**Finding the pressure that gives Rb2O (antifluorite) its target volume per atom**

Task for Rb2O (antifluorite): tune the pressure until the volume per atom hits 25.62 Å³, within 0.08 Å³. All runs use MACE-MPA-0 in MACE. The setup allows runs at 0, 0.5, 1, 1.5 and 2 GPa and at no other settings.

We begin with 0 GPa, which yields 26.50 Å³.

We know that pressure lowers the volume per atom. With the value too high, the next setting is 0.5 GPa, and it returns 26.07 Å³.

A straight line through the last two runs reaches the target at about 1.02 GPa. The nearest available setting is 1 GPa, and it gives 25.66 Å³.

That is within the tolerance. The search takes three runs in total.

All runs so far appear here in order:

\begin{tabular}{lr}
\hline
pressure (GPa) & volume per atom (Å³) \\
\hline
0 & 26.50 \\
0.5 & 26.07 \\
1 & 25.66 \\
\hline
\end{tabular}